**Selecting one of the films that contain nitrogen by its ionisation energy**

The ionisation energy is to be calculated with PBE in CP2K, one crystal at a time, until one of 13 films that contain nitrogen is found with a value of 4.562 eV, within 0.100 eV. The table below summarises the band gap for each candidate, taken from earlier calculations.

\begin{tabular}{lrrr}
\hline
candidate & crystal structure & film & band gap (eV) \\
\hline
ScN(110) & rock salt & 6.4 Å & 0.98 \\
Al3As2N(100) & I-4m2 & 3.8 Å & 1.05 \\
BN(110) & – & 9 Å, B at the surface & 2.32 \\
Sc5InN6(100) & C2/m & 13.7 Å & 0.29 \\
Sc2AlN3(001) & Immm & 18.3 Å & 0.69 \\
TaNO(010) & P2\_1/c & 7.6 Å & 0.77 \\
Al3PN2(110) & Cmc2\_1 & 15.1 Å & 2.46 \\
Si3N4(0001) & P6\_3/m & 5.8 Å & 2.42 \\
AlGaAsN(11-20) & P3m1 & 5.3 Å & 0.81 \\
SiGeN2O(010) & Cc & 5.7 Å & 1.93 \\
Sc4InN5(100) & I4/m & 10.8 Å & 1.16 \\
AlBN2(11-20) & P3m1 & 5.7 Å & 2.42 \\
AlBPN(11-20) & P3m1 & 9.5 Å & 1.65 \\
\hline
\end{tabular}

In earlier results for films that contain nitrogen, those with a larger band gap mostly also had a higher ionisation energy. This trend is used to decide which candidate to try next.

The first candidate is BN(110), with an ionisation energy of 6.648 eV.

Because the last result exceeds the target, ScN(110) is taken next for its smaller band gap of 0.98 eV. Its result is 3.528 eV.

From the last two points, a straight line suggests a band gap of about 1.42 eV. Among those left, AlBPN(11-20) is closest at 1.65 eV. Its result is 5.119 eV.

Assuming a linear relation through the last two results, the target corresponds to a band gap of about 1.42 eV. The remaining candidate closest to this is Sc4InN5(100), with a band gap of 1.16 eV, and it yields 3.872 eV.

The search is concluded at this step. Given the rule that guided it and the values obtained, the band gap sought lies between 1.16 eV and 1.65 eV. Among the candidates that have not been tried, there is none in this range. For comparison, the closest result was that of AlBPN(11-20), at 5.119 eV, after four runs in total.